Finding the biaxial strain in the (001) plane that gives BaSrZr2O6 (Amm2) the wanted volume per atom

At which biaxial strain in the (001) plane does the volume per atom of BaSrZr2O6 (Amm2) reach 15.8 Å³, within 0.1 Å³? I ran SevenNet-0 calculations in SevenNet to find out. Calculations were possible at 0, +1.2, +2.4 and +3.6 %, and at no other settings.

First run at +1.2 %: 15.3 Å³.
The value so far is too low. Since stretching a crystal usually gives it more volume, the next run goes to +3.6 %, which gives 15.8 Å³.
That is within the tolerance, so the search stops here.